### Searching crystals of three elements for a given Debye temperature

I look for a Debye temperature of 239.23 K, within 10.00 K, among 12 crystals of three elements. The calculations are done with MACE-MPA-0 in MACE 0.3.16, one crystal at a time. Earlier calculations give me the mean nearest-neighbour distance for each candidate, as follows.

```
candidate	mean nearest-neighbour distance (Å)
La8Sn5Pb (I-4)	3.270
MgBi2O6 (Pmn2_1)	2.118
NiPtRu2 (C2/m)	2.620
Fe4Co3Ni (Im-3m)	2.475
Re3MoO12 (Pmmm)	1.890
CaMgH4 (P2_1/m)	2.044
Ta2WB6 (R-3m)	1.964
Mg2NiO3 (Immm)	2.122
Co4AgPd3 (R-3m)	2.671
Al3P2N (P3m1)	2.147
HfTa3C4 (Pm-3m)	2.254
FePd3Pt4 (P-4m2)	2.737
```

I rely on a pattern seen earlier for crystals of three elements: those with a larger mean nearest-neighbour distance mostly show a lower Debye temperature. The first candidate is HfTa3C4. It gives 593.49 K. That is too high, so I turn to a crystal with a larger mean nearest-neighbour distance: La8Sn5Pb, at 3.270 Å. It gives 190.31 K. Too low, then. I move to FePd3Pt4, whose mean nearest-neighbour distance is smaller at 2.737 Å, and get 291.06 K. After three runs, I have to stop the search here. From the results so far and the rule that guided it, the crystal I want should have a mean nearest-neighbour distance between 2.737 Å and 3.270 Å, but none of the candidates I have not yet tried falls in that range. The closest I came was La8Sn5Pb, with 190.31 K.